**Share of Hf replaced by Ti required for a target lattice parameter a in HfSe2 (P2_1/c)**

Task: find the share of Hf replaced by Ti at which the lattice parameter a of HfSe2 (P2_1/c) reaches 6.293 Å, within 0.007 Å. Calculations with r2SCAN in the unnamed plane-wave code answer this. The answer must come from runs at 0, 25, 50, 75 and 100 %, since these are the only settings that can be computed.

Starting at 75 % gives 6.273 Å.
Below target, direction unknown. Next run at 25 %: 6.349 Å.
The target lies between the results at 25 % and 75 %. The next run, at 50 %, gives 6.307 Å.
Look at 50 % and 75 %. No other setting lies between them. The target of 6.293 Å falls between their results. But both results miss the tolerance. So the search ends with 50 % as the closest, at 6.307 Å. Drawing a straight line between the two results gives about 60 %.